At what strain along [110] under uniaxial stress does the volume per atom of CsKTeCl6 (F-43m) reach 32.50 Å³, within 0.03 Å³? Calculations with PBE in SIESTA are used to answer this. The settings open to calculation are restricted to -2, -1, 0, +1 and +2 %.

The search begins at 0 %, which gives 32.65 Å³. The search has so far produced a value that is too high. Because stretching a crystal usually gives it more volume, it proceeds to -1 %, where the result is 32.49 Å³. This falls within the tolerance of the target, so the search ends.